The task in this exercise is to find the pressure that brings the lattice parameter a of SrS (rock salt) to 5.907 Å, to within 0.010 Å, using CHGNet 0.3.0 as implemented in the chgnet package. Calculations are available only at the following settings: 0, 2, 4, 6 and 8 GPa.

A first calculation at 0 GPa returns 6.068 Å. Physics tells us that pressure usually shortens the lattice parameters. With the current value too high, the search moves to 2 GPa, which gives 5.980 Å. Fitting a straight line to the last two results puts the target at roughly 3.7 GPa. Running at 4 GPa, the nearest setting, gives 5.908 Å. Here the result meets the target within the tolerance, and the search is complete after three runs.